The aim is to locate the share of Ta replaced by Nb for which the shear modulus of TaB2 (P6/mmm) comes to 218.49 GPa within 0.90 GPa, using PBEsol in VASP 6.6.1. Only 0, 33.3, 66.7 and 100 % are available as settings for the runs.

A first calculation at 33.3 % comes out at 221.25 GPa.

That is too high, and since a single run does not show which way to go, a second run was made at 0 %, giving 216.69 GPa.

No available setting hits the target. The neighbouring settings 0 % and 33.3 % bracket 218.49 GPa, yet both miss it by more than the tolerance, with 0 % coming closest at 216.69 GPa. Interpolating linearly between them puts the target at roughly 13 %.